### Search among crystals of space group R-3c for a chosen Debye temperature

Among 12 crystals of space group R-3c, which has a Debye temperature of 303.7 K, within 20.0 K? To find out, we calculated the Debye temperature of one candidate at a time with PET-OMAD-S in UPET.

Earlier calculations give the mean nearest-neighbour distance of every candidate. These values are collected in the table below.

| candidate | mean nearest-neighbour distance (Å) |
|---|---|
| Al2O3 | 1.86 |
| MgCO3 | 1.45 |
| Al2Se3 | 2.52 |
| Ti2O3 | 2.00 |
| Al2S3 | 2.38 |
| Pd2PtBi3 | 2.81 |
| ScBO3 | 1.53 |
| In2S3 | 2.56 |
| Sc2Se3 | 2.66 |
| InBO3 | 1.54 |
| GaF3 | 1.90 |
| ZnCO3 | 1.45 |

For crystals of space group R-3c, earlier results indicate that the Debye temperature is mostly lower where the mean nearest-neighbour distance is larger. The choice of candidates follows this trend. The first candidate is MgCO3, whose Debye temperature comes out as 769.3 K. Since the result is too high, we moved to a larger mean nearest-neighbour distance and calculated Al2Se3 (2.52 Å), obtaining 352.7 K. The linear estimate based on the last two results is a mean nearest-neighbour distance of about 2.65 Å. We therefore calculated Sc2Se3, whose mean nearest-neighbour distance of 2.66 Å is the closest among those left, and obtained 298.2 K. With this result, the crystal is identified after three runs.